Which of 12 crystals of space group R3 has a density of 5.599 g/cm³, within 0.080 g/cm³? The density is calculated with MACE-MPA-0 in MACE 0.3.16, one candidate at a time. The table lists the known mean atomic mass of every candidate.

| candidate | mean atomic mass (u) |
|---|---|
| TiCo2SnO6 | 38.0 |
| YAl2GaO6 | 30.9 |
| Ag2WSnS6 | 71.1 |
| KLiTa2O6 | 50.4 |
| SrCdSn2O6 | 53.3 |
| FeNi2AsO6 | 34.4 |
| ScFeBi2O6 | 61.5 |
| Zr3GaMo3Sn | 93.7 |
| Zn4SiGe3O12 | 35.0 |
| AlGa2InO6 | 37.7 |
| TiCd2SnO6 | 48.7 |
| Mn2BiSbO6 | 53.7 |

The search is guided by a trend seen in earlier results for crystals of space group R3: where the mean atomic mass is higher, the density is mostly higher as well.

The first candidate is Zr3GaMo3Sn, with a density of 8.434 g/cm³. The value is too high. With a lower mean atomic mass of 38.0 u, TiCo2SnO6 is next and gives 5.611 g/cm³. This is the crystal that was looked for, and the search stops here.